Which biaxial strain in the (111) plane gives MgSe (rock salt) the minimum direct gap we want

At what biaxial strain in the (111) plane does the minimum direct gap of MgSe (rock salt) come to 3.59 eV (within 0.02 eV)? To find out, we ran r2SCAN calculations in GPAW 26.7.0. We relaxed the structures with PBEsol first and then ran the calculations on them. Only a fixed set of settings is available for runs, namely -1.2, 0, +1.2 and +2.4 %.

We start at +1.2 % and get 3.30 eV.

The value is too low, but one run does not show the direction. We try −1.2 % next and get 3.60 eV.

The target of 3.59 eV is met within the tolerance, and the search ends here.

If we interpolate between the runs, the value would be exactly 3.59 eV at about −1.12 %.